There are 14 crystals of three elements to choose from, and the target is a minimum direct gap of 4.64 eV, within 0.10 eV. Each candidate gets its own HSE06@PBE calculation in GPAW. Before these calculations, the crystal structures had been relaxed with PBEsol. For every candidate, the mean atomic mass is known in advance, as follows.

| candidate | mean atomic mass (u) |
|---|---|
| BaPI (Cc) | 98.40 |
| NaGaO2 (P6_3/mmc) | 31.18 |
| Ge3PbTe4 (Cm) | 116.94 |
| CsS3Cl (R3m) | 52.91 |
| ZnCd2Te3 (Cmc2_1) | 112.17 |
| AlInAs2 (Pmn2_1) | 72.91 |
| NbGaO4 (Cmmm) | 37.77 |
| HfSiO4 (P6_3mc) | 45.10 |
| HfSnO3 (I4/m) | 69.04 |
| KNaS (Pnma) | 31.38 |
| Al2GaN3 (Cm) | 27.62 |
| GaB2Sb3 (Cc) | 76.10 |
| Mg4TeO7 (F-43m) | 28.07 |
| Sr4Sb2O (I4/mmm) | 87.14 |

A useful pattern holds for crystals of three elements in earlier results: a higher mean atomic mass mostly comes with a smaller minimum direct gap.

First up is Mg4TeO7, with a result of 2.45 eV. Since the value is below the target, Al2GaN3 follows, its mean atomic mass of 27.62 u being lower. It returns 4.66 eV. Done: Al2GaN3 gives 4.66 eV, which meets the target after two runs.